We look for the strain along [0001] under uniaxial stress at which Cd5Te2Se2S (R3m) has a mean nearest-neighbour distance of 2.686 Å, within 0.001 Å. All runs use PBE in VASP 6.6.1. Runs are possible only at -1, -0.5, 0, +0.5 and +1 %.

At 0 %, the first run gives 2.688 Å. So far the result is too high, and stretching a crystal usually moves its atoms apart. The search therefore moves to −1 %, giving 2.683 Å. By a straight line through the last two points, the target lies near −0.40 %. At −0.5 %, the closest available, the result is 2.686 Å. The result meets the target of 2.686 Å within tolerance, and the search is complete.

All runs described above, in the order made:

| strain (%) | mean nearest-neighbour distance (Å) |
|---|---|
| 0 | 2.688 |
| −1 | 2.683 |
| −0.5 | 2.686 |